**Crystals that contain indium: a search on minimum direct gap**

We look for a crystal among 11 crystals that contain indium with a minimum direct gap of 1.887 eV. A deviation of up to 0.080 eV is accepted. Each candidate is calculated separately with VASP 6.6.1 at the r2SCAN level. The volume per atom of every candidate is already known from earlier calculations. Here they are.

```
candidate      structure  volume per atom (Å³)
Al2InBN4              Cm                10.517
AlInSbAs            P3m1                28.750
Sc3AlInN5           Imm2                11.131
AlInSbP              R3m                27.485
In4AsP3               Cm                26.399
Sc3In4BN8           P3m1                14.143
NaIn2CuTe2Se2         C2                30.338
ZnIn2Se4            Aem2                27.454
Al2In3Sb5             C2                32.746
ScGa2InO6          P-3m1                11.335
Ba3In2O6          I4/mmm                17.421
```

Earlier results for crystals that contain indium show a trend. Those with a larger volume per atom mostly have a smaller minimum direct gap. We use this to guide the choice.

We start with Al2InBN4. The result is 2.537 eV. Since the value is too high, we look for a larger volume per atom. Ba3In2O6 has 17.421 Å³. It gives 1.929 eV. This crystal matches the target within the tolerance. The search is done.